Crystals of space group R3m that contain silver: identification of a crystal with a specified volume per atom

Among 12 crystals of space group R3m that contain silver, a crystal with a volume per atom of 15.47 Å³, within 0.40 Å³, was sought. The volume per atom was calculated for one candidate at a time with MACE-MPA-0 in MACE. Known values of the mean atomic mass for the candidates are as follows.

| candidate | mean atomic mass (u) |
|---|---|
| Cu3Ag3Sn2 | 94.0 |
| Cu2Ag3AuSn2 | 110.6 |
| Li4ZnAg2Si | 42.1 |
| KAgIBr | 88.4 |
| Cd2AgAuSb2 | 128.9 |
| Mg2Ag2CO | 48.7 |
| CoNi3Ag4 | 83.3 |
| Li4ZnAg2Sn | 53.4 |
| GaAgSO | 56.4 |
| NiAgAsBr | 80.3 |
| Al3NiAg | 49.5 |
| NiCu3Ag2Sn2 | 87.8 |

For crystals of space group R3m that contain silver, earlier results indicate that the volume per atom tends to be larger when the mean atomic mass is higher. This was used to select the next candidate.

The first candidate is Li4ZnAg2Sn, with a volume per atom of 16.95 Å³.

The result is too high. The next candidate, Mg2Ag2CO, has a lower mean atomic mass (48.7 u) and gives 14.28 Å³.

This is below the target, so a crystal with a higher mean atomic mass was chosen next: Al3NiAg, whose mean atomic mass is 49.5 u. It gives 15.35 Å³.

With this result within the tolerance, the search is complete. It required three runs.